I want the pressure at which InAu2 (P6_3/mmc) has a density of 15.5 g/cm³, to within 0.1 g/cm³. The runs are PBE calculations in VASP. The settings available to me are 0, 5, 10 and 15 GPa, and no others.

Starting point: 5 GPa, giving 15.0 g/cm³. The last result is too low, and pressure raises the density. I therefore chose 10 GPa as the next setting. Result: 15.5 g/cm³. This is close enough to 15.5 g/cm³, and the search ends.